We searched 15 crystals of three elements for a crystal whose effective electron mass equals 0.308 mₑ to within 0.040 mₑ, calculating one candidate at a time with WC in SIESTA 5.4.2. Values of the band gap from earlier calculations are given for all candidates in the table that follows.

```
candidate,structure,band gap (eV)
Mg2TeSe,R3m,1.7
KSbF6,P4_2/mcm,4.5
Na2SnCl6,Fm-3m,1.8
K4LiF5,R-3m,6.2
RbClO3,R3m,4.6
Ge3Se2O4,C2,0.7
NaLiS2,P6_3/mmc,0.8
Zr3Sn3N8,R-3m,1.7
Ge2N2O,Cc,2.5
Zn3CdO4,P-43m,0.4
HfSi2O6,C222,5.1
TiSiO4,Cmmm,1.0
Sr3V2O8,R-3m,3.6
In4SiO8,C2/m,0.9
KNa2Cl3,Immm,5.0
```

Earlier results for crystals of three elements had shown a tendency for those with a larger band gap to have a larger effective electron mass as well, and the search made use of this.

The search began with RbClO3, which gave 1.156 mₑ. The value was above the target. A crystal with a smaller band gap, TiSiO4 at 1.0 eV, was calculated next and yielded 0.801 mₑ. The next candidate, Ge3Se2O4, was chosen for its smaller band gap of 0.7 eV, because the previous value was too high. It gave 0.280 mₑ. This matched the target of 0.308 mₑ within the tolerance, so this crystal was the one being looked for.